I looked for the biaxial strain in the (0001) plane at which the strain normal to the plane of SnS2 (R-3m) hits 0.5 % (tolerance 0.1 %), using HSE06+D3(BJ) in the unnamed code. Runs are only available at -1.6, -0.8, +0.8 and +1.6 %.

I started at +1.6 % and got -1.3 %. So far the result is too low. Because a crystal that is stretched in a plane usually gets thinner across it, the setting moves to +0.8 %, which gives -0.6 %. Drawing a straight line through the last two results gives about -0.46 %. At -0.8 %, the closest setting, the result is 0.6 %. That meets the target of 0.5 % within the tolerance, so no further runs are needed.